We searched for the share of Sc replaced by Y that brings the formation energy of Sc3AlInN5 (Imm2) to -1.3203 eV/atom within 0.0100 eV/atom, calculating each setting with r2SCAN in GPAW. The available runs are restricted to 0, 33.3, 66.7 and 100 %, and intermediate settings were not computed.

The first run, at 100 %, gives -1.2645 eV/atom. With the first run at an extreme setting giving too high a value, there was only one way to go, and 33.3 % was run next, giving -1.4027 eV/atom.

From a straight line through the two latest points, the target should lie at about 73 %. The closest setting, 66.7 %, gives -1.3258 eV/atom. This lies within the tolerance around the target of -1.3203 eV/atom, so the search ends after three runs.